Biaxial strain in the (0001) plane as a control on the band gap of SiC (R3m)

The task is to find the biaxial strain in the (0001) plane at which the band gap of SiC (R3m) reaches 1.988 eV, within 0.020 eV, using LDA calculations in CP2K. Before these calculations, all structures were relaxed with r2SCAN. Only the settings 0, +1, +2 and +3 % were available for the runs.

Starting at +3 %, the calculation gives 1.851 eV.

A value below the target came from the very first run, which used an extreme setting. Only the settings on the opposite side are left, and +2 % is tried next, giving 1.935 eV.

Drawing a straight line through the last two results puts the target at about +1.4 %. Of the available settings, +1 % is nearest, and it gives 2.016 eV.

Between +1 % and +2 %, two neighbouring settings, the result passes through 1.988 eV, but neither one lies within the tolerance. The nearest result is 2.016 eV for +1 %. A straight line between them would reach the target at roughly +1.3 %.